## A search over the biaxial strain in the (0001) plane for a wanted mean nearest-neighbour distance of TiSi2C3 (P3m1)

For TiSi2C3 (P3m1), the biaxial strain in the (0001) plane is to be found at which the mean nearest-neighbour distance comes to 1.8950 Å ± 0.0010 Å. Each setting is calculated with LDA in VASP. The possible settings for a run are limited to -2.25, -1.5, -0.75 and 0 %, so the answer has to be found among these values.

The first run, at 0 %, gives 1.9010 Å. The present result is too high, and stretching a crystal usually moves its atoms apart. This points to -1.5 % as the next setting. There the value comes out at 1.8879 Å. The last two runs, joined by a straight line, point to roughly -0.69 %. The closest setting that can be used is -0.75 %, and it yields 1.8952 Å. With this the target of 1.8950 Å is met within the tolerance, and the search is complete.